Among 11 crystals that contain zinc, which one has a longitudinal speed of sound of 7.301 km/s, within 0.100 km/s? MACE-MPA-0+D3(BJ) calculations in MACE are run for one candidate at a time. Known volume per atom, taken from earlier calculations, per candidate:

| candidate | volume per atom (Å³) |
|---|---|
| Cs2ZnS2O6 (R-3m) | 17.16 |
| Zn4SiGeO8 (I-4) | 11.99 |
| Zn2Ag4Si2S7O (P1) | 19.43 |
| CsZnCl3 (cubic perovskite) | 24.92 |
| ZnSnO3 (P2/c) | 11.37 |
| ZnCd4TeSe4 (R3m) | 28.80 |
| Zn2Ga2CdO6 (R3m) | 12.03 |
| Mg2ZnCd2S5 (Imm2) | 22.87 |
| Zn2Sn2As3P (C2) | 24.55 |
| ZnAlInO4 (Imma) | 11.30 |
| ScZnGaO4 (Imma) | 11.36 |

For crystals that contain zinc, earlier results indicate that the longitudinal speed of sound is mostly lower where the volume per atom is larger. The search uses this to decide which candidate to try.

Zn2Ag4Si2S7O is calculated first. It gives 4.031 km/s. Too low. Next is a crystal with a smaller volume per atom, ScZnGaO4 at 11.36 Å³. Result: 7.250 km/s. That matches 7.301 km/s. Search done after two runs.